At what pressure is the volume per atom of Sr2HfSnO6 (C2/m) equal to 13.513 Å³, within 0.020 Å³? We settle this with MACE-MPA-0 calculations in MACE. Calculations can be done at 0, 1.5, 3 and 4.5 GPa and at no other settings.

We start at 0 GPa and get 13.770 Å³.

So far the result is too high. We know that pressure lowers the volume per atom. That points us to 1.5 GPa, and this run gives 13.635 Å³.

Drawing a straight line through the last two results, we expect the target at about 2.9 GPa. At 3 GPa, the nearest setting we can use, the result is 13.507 Å³.

That is within the tolerance, so the search ends here after three runs.